**Adjusting biaxial strain in the (001) plane to bring PbTiO3 (P4mm) to a target density**

I search for the biaxial strain in the (001) plane that gives PbTiO3 (P4mm) a density of 7.92 g/cm³ (tolerance 0.01 g/cm³), calculating with vdW-DF-C09 in SIESTA 5.4.2. My calculations are restricted to 0, +1.2, +2.4 and +3.6 %, so the answer has to come from those runs.

I start at 0 %, which gives 8.21 g/cm³. Stretching a crystal usually lowers its density. With the current value too high, that points me to +1.2 %, and the run there gives 8.14 g/cm³.

The step went the right way but fell short. At +2.4 %, further on, I get 8.03 g/cm³. Taking the last two points as a straight line puts the target at roughly +3.6 %, so I go to +3.6 %, the nearest setting. It gives 7.92 g/cm³. The result matches the target of 7.92 g/cm³ closely enough, so I end the search.

Table of all runs so far, in the order made:

\begin{tabular}{lr}
\hline
strain (\%) & density (g/cm³) \\
\hline
0 & 8.21 \\
1.2 & 8.14 \\
2.4 & 8.03 \\
3.6 & 7.92 \\
\hline
\end{tabular}